This study searches for the pressure that brings the minimum direct gap of ScAlGa2N4 (P-42m) to 3.16 eV, to within 0.03 eV, using PBEsol calculations in VASP. Only the settings 0, 4, 8, 12 and 16 GPa were available for the runs.

The first run, at 0 GPa, gives 2.89 eV. The opening run sat at one end of the available settings, and the value it produced was too low. The remaining candidates all lie on one side, so 4 GPa comes next. Its result is 3.03 eV. A linear estimate from the last two results places the target near 7.7 GPa, so the next run is at 8 GPa, the closest available setting. It yields 3.17 eV. The value is close enough to the target, and the search ends after three runs.